The aim is to find the biaxial strain in the (0001) plane at which Cs6Br4O (R-3c) has a density of 3.840 g/cm³ (tolerance 0.009 g/cm³). Calculations were run with PBE in Quantum ESPRESSO 7.5. The available settings are limited to -1.6, -0.8, 0, +0.8 and +1.6 %.

Starting at 0 %, the value obtained is 3.772 g/cm³. The current value is too low, and stretching a crystal usually lowers its density. The search therefore continued with −1.6 %, which produced 3.864 g/cm³. The target falls between −1.6 % and 0 %. A run at −0.8 %, within that range, returns 3.817 g/cm³. The search closes with no setting found. −0.8 % gives the closest result, 3.817 g/cm³, and is one of the two neighbouring settings −1.6 % and −0.8 % whose results bracket 3.840 g/cm³. Joining those results with a straight line gives about −1.19 % for the target.

Each run mentioned above appears in the table that follows, listed in the order in which it was carried out.

| strain (%) | density (g/cm³) |
|---|---|
| 0 | 3.772 |
| −1.6 | 3.864 |
| −0.8 | 3.817 |